The aim is to find the biaxial strain in the (001) plane at which the volume per atom of Zn2CuSnO4 (C2/m) reaches 13.20 Å³, within 0.03 Å³. Calculations with PBE in VASP are used to answer this. Runs can be carried out at -1.5, -0.75, 0, +0.75 and +1.5 %, and at no other settings.

At 0 %, the initial calculation yields 13.30 Å³. Given that stretching a crystal usually gives it more volume, and that the present value is too high, the setting -0.75 % follows. Its result is 13.18 Å³. That value is acceptable, and the search is complete. An interpolation between the calculated points places exactly 13.20 Å³ at about -0.625 %.